Choosing from crystals of space group P2_1 on the basis of band gap

Candidates are drawn from 10 crystals of space group P2_1, and for each in turn the band gap is calculated with revPBE in GPAW. The aim is a value of 4.59 eV, within 0.20 eV. The crystal structures had previously been relaxed with PBE.

The following table gives the known mean atomic mass of every candidate.

| candidate | mean atomic mass (u) |
|---|---|
| Co2SbAsS2 | 63.1 |
| SiGeS4 | 38.2 |
| PdPtSiGe | 100.6 |
| YNbO4 | 41.0 |
| CoIrSiGe | 88.0 |
| HfSiO4 | 45.1 |
| Co2SiGe | 54.6 |
| LuNbO4 | 55.3 |
| SiGeO4 | 27.5 |
| SnSiO4 | 35.1 |

For crystals of space group P2_1, earlier calculations indicate that the band gap is mostly smaller where the mean atomic mass is higher. The selection of candidates follows this trend.

Starting with CoIrSiGe, one obtains 0.00 eV.

The result falls short of the target. The next candidate is therefore SiGeO4, whose mean atomic mass is lower at 27.5 u, and it yields 4.49 eV.

That result is within the tolerance, and this crystal is therefore the one sought.